Searching among crystals that contain arsenic for a target elastic constant C11

The task is to find, among 16 crystals that contain arsenic, a crystal whose elastic constant C11 is 236.8 GPa to within 6.0 GPa. Candidates are computed one by one with PET-MAD-S 1.6 in UPET 0.3.1.

We already have the volume per atom for each candidate from previous calculations:

```
candidate            volume per atom (Å³)
B8Sb3As2P3 (P3m1)                  14.562
MgSn2As2 (R-3m)                    24.197
K4AsF (R-3m)                       29.660
In3SbAsN (P3m1)                    25.516
Lu2AlAs3 (P-6m2)                   21.824
Al4Sb3As (P-4m2)                   27.808
ScGaAsN (P3m1)                     18.168
ScAlIn4As6 (P3m1)                  27.479
Ga2In4Sb3As3 (P3m1)                29.730
Ta2AsP (P-6m2)                     16.518
Al2GaSbAs2 (I-4m2)                 25.006
AlIn2As2N (P3m1)                   21.790
InBAsN (R3m)                       14.839
GaAs (wurtzite)                    22.838
Al3B2AsP4 (R3m)                    17.386
Li2Be2SbAs (P-6m2)                 17.735
```

We choose with a rule drawn from earlier results for crystals that contain arsenic: a larger volume per atom mostly means a lower elastic constant C11.

Our first choice is GaAs. Its elastic constant C11 is 122.6 GPa.

To bring the value up, we pick B8Sb3As2P3, whose volume per atom of 14.562 Å³ is smaller. This yields 288.7 GPa.

The linear estimate from the last two results places the target near a volume per atom of 17.148 Å³. The closest remaining candidate is Al3B2AsP4, at 17.386 Å³, which yields 168.6 GPa.

A straight line through the last two results puts the target at a volume per atom of about 15.782 Å³. Of the candidates left, Ta2AsP comes nearest (16.518 Å³), and it gives 240.8 GPa.

The search is therefore over: this crystal meets the requirement.